## Finding the biaxial strain in the (0001) plane that gives GaN (wurtzite) a target volume per atom

Which biaxial strain in the (0001) plane gives GaN (wurtzite) a volume per atom of 11.742 Å³, within 0.030 Å³? We address this with PBEsol calculations in Quantum ESPRESSO 7.5. Calculations are available only at 0, +1, +2 and +3 %.

At +1 %, the first calculation yields 11.551 Å³. The result to date is too low. The next step follows from the fact that stretching a crystal usually gives it more volume. Setting +3 % gives 11.896 Å³. Fitting a straight line to the last two points gives roughly +2.1 %. The nearest setting we can use is +2 %. It returns 11.724 Å³. The target, 11.742 Å³, is thus met within the tolerance. In total the search took three runs.

The runs described above are collected below in the order performed.

| strain (%) | volume per atom (Å³) |
|---|---|
| 1 | 11.551 |
| 3 | 11.896 |
| 2 | 11.724 |